# Matching a desired net spin moment per atom across crystals that contain iron

The question here is which of 14 crystals that contain iron has a net spin moment per atom of 0.563 μB, within 0.070 μB, with the net spin moment per atom calculated for one candidate at a time at the LDA level in Quantum ESPRESSO 7.5. The geometries entering these calculations stem from an earlier relaxation with r2SCAN. Earlier calculations provide the density of states near the Fermi level for every candidate, as summarised below.

\begin{tabular}{lrr}
\hline
candidate & structure & DOS within 0.2 eV of the Fermi level (states/eV per atom) \\
\hline
AlFeO3 & R3c & 0.341 \\
FeO & rock salt & 0.674 \\
LaFe5 & P6/mmm & 1.188 \\
InFeO3 & R3c & 0.593 \\
Sr2NbFeO6 & P4/mmm & 0.283 \\
FeTe & NiAs type & 1.178 \\
Ba2NbFeO6 & P4/mmm & 0.262 \\
FeCo3 & Cu3Au type & 1.102 \\
Fe3CoB4 & Pm & 0.701 \\
BaSc2FeO6 & R-3 & 0.568 \\
Fe2O3 & R-3c & 1.304 \\
Sr2HfFeO6 & Fm-3m & 0.374 \\
FePdTe2 & P-3m1 & 1.348 \\
BiFeO3 & cubic perovskite & 0.520 \\
\hline
\end{tabular}

Among crystals that contain iron, earlier results indicate that a higher density of states near the Fermi level mostly goes together with a larger net spin moment per atom, which served as a guide in selecting the next candidate.

The search starts with Sr2HfFeO6, for which the calculation gives 0.200 μB. As the result falls short of the target, the search turns to a crystal with a higher density of states near the Fermi level, namely InFeO3 (0.593 states/eV per atom), and obtains 0.954 μB. The linear estimate points to a density of states near the Fermi level of about 0.479 states/eV per atom, and among the crystals still available BiFeO3, at 0.520 states/eV per atom, lies closest. It gives 0.598 μB. As this result meets the target within the tolerance, this crystal is the one being looked for, and the search was complete after three runs.